Among 10 crystals of space group Cmmm that contain sulfur, the search looks for one whose Young's modulus comes to 77.5 GPa, give or take 0.8 GPa, calculating candidates one by one with PET-OMat-S in UPET. Previous calculations supply the starting point here, namely the formation energy of each candidate:

| candidate | formation energy (eV/atom) |
|---|---|
| Rb2Pt3Se2S2 | -0.691 |
| MoSnS4 | -0.268 |
| Cd3SnS4 | -0.479 |
| TiNbS4 | -1.013 |
| TiRuS4 | -0.657 |
| Ge3SnS4 | -0.246 |
| VSnS4 | -0.419 |
| RuSiS4 | -0.243 |
| SnPb3S4 | -0.518 |
| CaSnS2 | -1.281 |

Among crystals of space group Cmmm that contain sulfur, the formation energy and the Young's modulus tend to rise together in earlier results, so a higher formation energy points to a higher Young's modulus. This helps decide where to look.

To start with, RuSiS4 is calculated and gives 129.5 GPa. Since the value is above the target, the search moves to a crystal with a lower formation energy, namely TiNbS4 (-1.013 eV/atom), which gives 72.3 GPa. Since the value is below the target, the search moves to a crystal with a higher formation energy, namely Rb2Pt3Se2S2 (-0.691 eV/atom), which gives 14.6 GPa. With Rb2Pt3Se2S2, the value went the wrong way, which shows that the formation energy is not the only thing that matters. Even so, the search carries on. Since the value is below the target, the search moves to a crystal with a higher formation energy, namely Ge3SnS4 (-0.246 eV/atom), which gives 84.8 GPa. Joining the last two results with a straight line points to a formation energy of about -0.292 eV/atom. Among those still untried, MoSnS4 (-0.268 eV/atom) is nearest, and its result is 77.6 GPa. With that, the target of 77.5 GPa is met within the tolerance, and the search has found its crystal after five runs.